# Finding the biaxial strain in the (001) plane that gives AlGaCu2O4 (Pnnm) a set band gap

The task was to find the biaxial strain in the (001) plane that brought the band gap of AlGaCu2O4 (Pnnm) to 1.48 eV, within 0.02 eV. Calculations were done with PBEsol in VASP 6.6.1. The available runs covered -4.5, -3, -1.5 and 0 % and no other settings.

We started at −4.5 %, which gave 1.88 eV.

Because the first run, at an extreme setting, already gave a value that was too high, the search could only move in one direction. −1.5 % came next and gave 1.63 eV.

From a straight line through the last two points, the target lay at about +0.3 %. The run at 0 %, the nearest setting, gave 1.49 eV.

This met the target of 1.48 eV within the tolerance after three runs in total.